Calculations with r2SCAN in GPAW are used to identify which of 14 crystals that contain scandium reaches an effective electron mass of 1.30 mₑ, within 0.04 mₑ, by taking the candidates one at a time.

From earlier calculations, we know the band gap of each candidate. The values are collected in the table below.

```
candidate  structure  band gap (eV)
Sc2AlInN4       P4mm            0.6
NaScW2O8         I-4            3.7
KScHf2O6        Pmm2            4.2
Ba2ScNbO6     P4/mmm            0.9
ScPS4            I-4            1.9
YSc2InN4        P2/m            1.2
Y2Sc2InN5       C2/m            1.2
NaScO2          R-3m            4.6
ScTaO4            Pc            3.5
Sc2AlBN4          Pm            0.7
Na3ScF6        Fm-3m            6.6
ScAlCd4O7   P6_3/mmc            0.7
LuScB2S6         R-3            2.0
YSc2In2N5       C2/c            1.9
```

Among crystals that contain scandium, a larger band gap has mostly gone together with a larger effective electron mass in earlier results, and the search uses this to decide which candidate to try. Taking YSc2In2N5 first, we obtain 0.72 mₑ. That result is too low, so a crystal with a larger band gap comes next: NaScW2O8, whose band gap is 3.7 eV. It gives 2.18 mₑ. If the last two results are joined by a straight line, the target falls at a band gap of about 2.6 eV. The nearest candidate still available is LuScB2S6, at 2.0 eV, with a result of 1.06 mₑ. Being below the target, the result points toward a larger band gap, so we calculate ScTaO4 (3.5 eV) and find 1.32 mₑ. With that, the search is over, since this crystal matches the target within the tolerance after four runs.